## Finding the biaxial strain in the (001) plane that gives Li4VInO6 (Cm) a chosen in-plane stress

This search looks for the biaxial strain in the (001) plane that gives Li4VInO6 (Cm) an in-plane stress of −0.4 GPa, to within 0.1 GPa. Each run is a PBEsol calculation in Quantum ESPRESSO 7.5. Calculations are available only at -1, -0.5, +0.5 and +1 %.

The first run is made at −1 %. The result is −0.9 GPa. The result so far was too low. Since more stretching needs more tensile stress, the next run used +0.5 %. It gave 0.4 GPa.

A straight line through the last two runs reaches the target at about −0.42 %. The nearest available setting is −0.5 %. It gives −0.4 GPa. This is close enough to the target. The search took three runs in all.